Target elastic constant C33: a search among crystals of space group R-3 that contain oxygen

We are looking among 12 crystals of space group R-3 that contain oxygen for one with an elastic constant C33 of 91.40 GPa, give or take 8.00 GPa. Candidates are calculated one by one with MACE-MPA-0 in MACE 0.3.16. For each candidate, the volume per atom from earlier calculations is listed below.

```
candidate  volume per atom (Å³)
Al6WO12                     9.3
Ca2LaIrO6                  14.4
FeNiGe2O6                  11.4
VPbB2O6                    11.6
GePbB2O6                   11.4
Ir3RuO8                    10.1
FeNiSi2O6                  11.1
ZrMnB2O6                   10.9
BaTiAl2O6                  14.0
MgSiO3                      9.0
FeNiC2O6                    9.7
Sc3AlO6                    11.1
```

The choice is guided by earlier results for crystals of space group R-3 that contain oxygen, where a larger volume per atom usually came with a lower elastic constant C33. For the first candidate, GePbB2O6, the elastic constant C33 is 126.89 GPa. The result is above target, so a larger volume per atom is called for. VPbB2O6 has 11.6 Å³ and comes out at 89.11 GPa. This is the crystal we were looking for, so the search stops after two runs.